At which biaxial strain in the (001) plane does AlCu (C2/m) have a density of 5.81 g/cm³? A deviation of up to 0.01 g/cm³ is accepted. The search uses LDA calculations run in GPAW. Only the settings -2.4, -1.2, 0, +1.2 and +2.4 % are available for runs.

Run 1: 0 %. Result: 5.67 g/cm³.

The current value is too low. It is known that stretching a crystal usually lowers its density. The next setting is chosen on that basis. The run uses −2.4 %. It gives 5.81 g/cm³.

The condition is fulfilled. No further runs are needed.